Which of 8 crystals that contain zinc has a band gap of 2.32 eV, within 0.10 eV? The band gap is calculated with PBE0@PBE in GPAW 26.7.0, one candidate at a time. Before these runs the structures were relaxed with a different method, PBEsol. Candidates with their known mean atomic mass:

| candidate | mean atomic mass (u) |
|---|---|
| Zn2SiSnO6 (R3) | 37.4 |
| Mg2ZnO3 (Immm) | 27.0 |
| ZnCd2S3 (I-4m2) | 64.4 |
| ZnSnO3 (C2/m) | 46.4 |
| MgZnCd2Se4 (P222_1) | 78.8 |
| MgZnCd2Te2Se2 (P1) | 91.0 |
| ZnCdTe2 (Pmc2_1) | 108.2 |
| Zn2Cd2TeSe3 (Cm) | 90.0 |

In earlier results for crystals that contain zinc, a smaller band gap was mostly found together with a higher mean atomic mass. This steers the choice.

First candidate: ZnCd2S3, band gap 3.04 eV.

That is above the target. Moved to a higher mean atomic mass with MgZnCd2Se4, at 78.8 u. Result: 2.86 eV.

Since the last result is too high, tried Zn2Cd2TeSe3 (a higher mean atomic mass, 90.0 u) and got 1.87 eV.

Stopping the search here. Judging by the results and the rule behind the search, the wanted mean atomic mass should lie between 78.8 u and 90.0 u, and there is no untried candidate in that range. Closest so far is Zn2Cd2TeSe3 at 1.87 eV, against a target of 2.32 eV.